### Selecting from crystals of two elements by their basal-plane phonon-limited resistivity at 300 K

Using r2SCAN in the unnamed plane-wave code, we calculate the basal-plane phonon-limited resistivity at 300 K of 12 crystals of two elements one at a time until one comes to 12.22 μΩ cm, within 0.80 μΩ cm. Earlier calculations provide the Fermi velocity of every candidate. We collect them in the following table.

| candidate | structure | mean Fermi velocity (×10⁵ m/s) |
|---|---|---|
| TaPt | P4/mmm | 6.65 |
| PdPt | R-3m | 3.52 |
| TiN | P6_3/mmc | 4.87 |
| TaNi | P4/nmm | 4.56 |
| TaAu | P4/mmm | 6.72 |
| CuPd | R-3m | 6.53 |
| TaPt | P4/nmm | 5.60 |
| TaPd | P4/nmm | 4.78 |
| AuPd | R-3m | 5.25 |
| TiN | NiAs type | 4.53 |
| InAu2 | I4/mmm | 12.34 |
| AgPd | R-3m | 6.80 |

Earlier results for crystals of two elements show that those with a higher Fermi velocity mostly have a lower basal-plane phonon-limited resistivity at 300 K, and we use this to guide the choice. Our first choice is TaNi. Its basal-plane phonon-limited resistivity at 300 K is 13.34 μΩ cm. The result is above the target, so we pick a crystal with a higher Fermi velocity. TiN (P6_3/mmc), at 4.87 ×10⁵ m/s, gives 24.49 μΩ cm. The rule of thumb fails for TiN (P6_3/mmc), whose result lies further from the target. So the Fermi velocity is not all that counts. We continue. To bring the result down, we choose AgPd, whose Fermi velocity is higher at 6.80 ×10⁵ m/s. The calculation gives 3.45 μΩ cm. From the last two results, a straight line reaches the target at a Fermi velocity of about 6.00 ×10⁵ m/s. We take TaPt (P4/nmm) (5.60 ×10⁵ m/s), the nearest remaining candidate, and get 11.68 μΩ cm. This is the crystal we were looking for, and the search ends here.